# Finding the biaxial strain in its plane that gives TiSe2 (single layer) a chosen work function

We look for the biaxial strain in its plane that brings the work function of TiSe2 (single layer) to 5.314 eV, allowing a tolerance of 0.007 eV. The calculations use PBEsol in GPAW 26.7.0. Since calculations could be done at -3, -1.5, 0, +1.5 and +3 % only, the question must be answered among these values.

The first run, at +1.5 %, gives 5.393 eV.
We are above the target, but one result is not enough to fix the direction. A run at +3 % gives 5.411 eV.
We moved away from the target, so we reverse and run at −1.5 %. The result is 5.316 eV.
This meets the target: at −1.5 % the result is 5.316 eV, after three runs in all.